There are 8 crystals of space group Pmmn to choose from, and the target is a minimum direct gap of 0.86 eV, within 0.20 eV. Each candidate gets its own HSE06@PBE calculation in GPAW 26.7.0. The atoms sit where a prior relaxation with PBE placed them. Known values of mean atomic mass for all candidates are collected below.

| candidate | mean atomic mass (u) |
|---|---|
| HfGeO4 | 52.52 |
| ZrHfO4 | 55.62 |
| ZrHfS4 | 66.33 |
| Nb2O5 | 37.97 |
| CsNa2BO3 | 33.96 |
| ZrHfSe4 | 97.60 |
| Pb2SeS | 131.36 |
| MgZnO2 | 30.42 |

Earlier results for crystals of space group Pmmn show that those with a higher mean atomic mass mostly have a smaller minimum direct gap, which helps guide the choice. The search starts with HfGeO4, which gives 3.19 eV. Above the target, then. Next in line is ZrHfSe4, chosen for its higher mean atomic mass of 97.60 u, and it gives 1.14 eV. Too high, then. Next is Pb2SeS, whose mean atomic mass of 131.36 u is higher, and it yields 0.83 eV. This crystal fits, and the search ends here.